We searched 8 crystals of space group Pm that contain sulfur for a crystal whose maximum zone-centre phonon frequency without LO shift equals 308.73 cm⁻¹ to within 6.00 cm⁻¹, calculating one candidate at a time with PET-OMat-S in UPET. The table below gives the volume per atom for each candidate, as obtained in previous calculations.

\begin{tabular}{lr}
\hline
candidate & volume per atom (Å³) \\
\hline
Nb2AlCoS2 & 15.46 \\
Cd3PbSe2S2 & 30.39 \\
Nb2GaCoS2 & 15.61 \\
Nb2InCoS2 & 16.72 \\
Zn2Pb2Se3S & 25.04 \\
MnCoTe2S2 & 17.79 \\
Fe3CoSe2S2 & 13.48 \\
BaCa7Zn4S12 & 22.32 \\
\hline
\end{tabular}

Earlier results for crystals of space group Pm that contain sulfur had shown a tendency for those with a larger volume per atom to have a lower maximum zone-centre phonon frequency without LO shift, and the search made use of this. The first candidate was Nb2AlCoS2, for which the maximum zone-centre phonon frequency without LO shift came out as 403.80 cm⁻¹. Since the value exceeded the target, the next candidate had a larger volume per atom. This was Zn2Pb2Se3S (25.04 Å³), which gave 244.78 cm⁻¹. From the last two results, a straight line indicated a volume per atom of about 21.19 Å³. Of the crystals not yet calculated, BaCa7Zn4S12 (22.32 Å³) was closest and gave 338.56 cm⁻¹. The search ended without a match. From the results obtained and the rule that guided the search, the volume per atom of the wanted crystal was expected to lie between 22.32 Å³ and 25.04 Å³, but none of the untried candidates fell in that range. The closest result was that of BaCa7Zn4S12, at 338.56 cm⁻¹.